Finding the strain along [001] under uniaxial stress that gives LuSc2N3 (Immm) a chosen minimum optical phonon frequency

We want to know at which strain along [001] under uniaxial stress the minimum optical phonon frequency of LuSc2N3 (Immm) comes to 151 cm⁻¹, allowing a deviation of 1 cm⁻¹. Calculations with PBE in VASP give the answer. You may choose only among 0, +0.8, +1.6 and +2.4 %, since no other settings can be run.

At 0 %, the first run gives a value of 162 cm⁻¹. The first run was made at an extreme setting, and the result was above the target. This leaves settings on one side only. We therefore try +0.8 % next and obtain 159 cm⁻¹.

If we draw a straight line through the last two results, it meets the target at roughly +2.93 %. We use the closest setting, +2.4 %, and obtain 150 cm⁻¹. That is close enough to 151 cm⁻¹, and no further runs are needed.